Let's find a crystal among 9 crystals of three elements whose minimum direct gap is 1.2 eV, within 0.1 eV. We run the unnamed code with r2SCAN+D3(BJ)-ATM on one candidate at a time. The table below lists the volume per atom for each candidate, taken from earlier calculations.

```
candidate        volume per atom (Å³)
Ga2InAs3 (Imm2)                  24.3
NbAlO4 (Pbcn)                    10.0
SnSeS (P3m1)                     24.9
AlCuTe2 (I-42d)                  27.0
ZrSi3O8 (Cmmm)                    9.0
BaNaP (P-62m)                    28.0
InHO (Fddd)                      11.8
ScInN2 (P4/mmm)                  12.0
Zn3BeS4 (P-43m)                  18.0
```

Earlier results give a useful rule for crystals of three elements: where the volume per atom is larger, the minimum direct gap is mostly smaller. We let this guide the choice.

Starting with InHO, the minimum direct gap is 2.9 eV. Too high. SnSeS, whose volume per atom is 24.9 Å³, is larger in volume per atom and gives 1.8 eV. The result exceeds the target, so a larger volume per atom is needed. BaNaP has 28.0 Å³ and gives 1.2 eV. This is the one, so we stop the search here.